To find the share of Mg replaced by Ti for which the elastic constant C44 of MgB2 (P6/mmm) is 204.1 GPa (within 9.0 GPa), I ran a series of PET-OMAD-S calculations in UPET 0.3.1. Only 0, 25, 75 and 100 % can be used as settings.

A first run at 100 % results in 238.8 GPa. First run: an extreme setting, and the value is too high. There is nothing further out in that direction, so the search moves the other way. 75 % gives 203.1 GPa. The value is within the tolerance, so the search was complete after two runs. An interpolation between the runs places exactly 204.1 GPa at about 75.7 %.